Which biaxial strain in the (001) plane gives TaWMo6 (Pm) a density of 12.408 g/cm³, within 0.010 g/cm³? We answer this with PBEsol calculations in VASP 6.6.1. The answer has to come from a fixed set of settings, because runs are possible only at -1, -0.5, 0, +0.5 and +1 %.

A first calculation at 0 % gives 12.470 g/cm³. So far the result is too high. We know that stretching a crystal usually lowers its density. This points us to +1 %, and the run there gives 12.336 g/cm³. A straight line through the last two runs reaches the target at about +0.46 %. The nearest available setting is +0.5 %, which gives 12.404 g/cm³. The result matches 12.408 g/cm³ within the tolerance, which ends the search.